### Elastic constant C11 as a criterion for choosing among crystals of space group Pm-3m

This entry searches 16 crystals of space group Pm-3m for an elastic constant C11 of 215.2 GPa, allowing a deviation of 10.0 GPa. Each candidate is calculated separately with MACE-MPA-0 in MACE 0.3.16.

Earlier calculations provide the mean nearest-neighbour distance for every candidate. These values are given in the following table.

| candidate | mean nearest-neighbour distance (Å) |
|---|---|
| Nb15Ga | 2.8520 |
| Ca4Te3Se | 3.1510 |
| Y3GaO | 2.5517 |
| LiNi3C | 2.0335 |
| Co3HgC | 2.0813 |
| TaNb3N4 | 2.2270 |
| Sc3InB | 2.5182 |
| SrEu3O4 | 2.5600 |
| Eu3CdO4 | 2.5088 |
| Hf3CrN4 | 2.2338 |
| As | 2.7249 |
| ScGe4Sn3 | 2.8713 |
| Mn3InC | 2.1589 |
| Y3AlO | 2.5766 |
| Nb15Al | 2.8552 |
| Ge4Se3S | 2.8081 |

The choice follows a trend seen in earlier results for crystals of space group Pm-3m, in which a larger mean nearest-neighbour distance mostly goes with a lower elastic constant C11.

The first calculation concerns Mn3InC, and the result is 246.0 GPa. The value lies above the target. The search therefore turns to Hf3CrN4, whose mean nearest-neighbour distance of 2.2338 Å is larger, and obtains 418.7 GPa. The result for Hf3CrN4 moved away from the target, contrary to the rule of thumb. The mean nearest-neighbour distance is therefore not the only factor, and the search continues. As the result exceeds the target, the next candidate should have a larger mean nearest-neighbour distance. As, with 2.7249 Å, gives 217.2 GPa. Its value lies within the tolerance, and this crystal is accordingly the one that was sought. The search required three runs.